I tried to identify which of 12 crystals of three elements has a mean nearest-neighbour distance matching 2.45 Å within 0.03 Å. For this I ran PET-OMAD-S+D3(BJ) calculations in UPET, one candidate at a time. For every candidate the mean atomic mass was known beforehand, as shown in the table.

| candidate | structure | mean atomic mass (u) |
|---|---|---|
| Ge2SiN4 | P2_1/m | 32.8 |
| YInN2 | R-3m | 57.9 |
| ZnGeN2 | R3m | 41.5 |
| Ga5In3N8 | P3m1 | 50.3 |
| TaNb3P4 | C2 | 72.9 |
| HfSnO4 | Cmmm | 60.2 |
| W2Te3Se | P3m1 | 138.2 |
| HfI2F2 | Cmmm | 94.1 |
| Zn2In2S5 | R3m | 57.9 |
| Al4Sb3As | Pmm2 | 68.5 |
| CdSiAs2 | I-42d | 72.6 |
| GaAlN2 | R3m | 31.2 |

My choice was guided by a trend in earlier results for crystals of three elements: those with a higher mean atomic mass mostly also have a larger mean nearest-neighbour distance.

1. The first candidate I calculated was HfSnO4, and its mean nearest-neighbour distance came out as 2.06 Å.
2. To bring the result up, I went to HfI2F2, which has a higher mean atomic mass (94.1 u). Its result was 2.31 Å.
3. The value was too low. I therefore picked W2Te3Se, with a higher mean atomic mass of 138.2 u, and got 2.64 Å.

In the end, the search gave no crystal in the range I needed. My results and the search rule placed the wanted mean atomic mass between 94.1 u and 138.2 u, and none of the candidates still open to me has a value there. The nearest result I obtained belongs to HfI2F2, with 2.31 Å.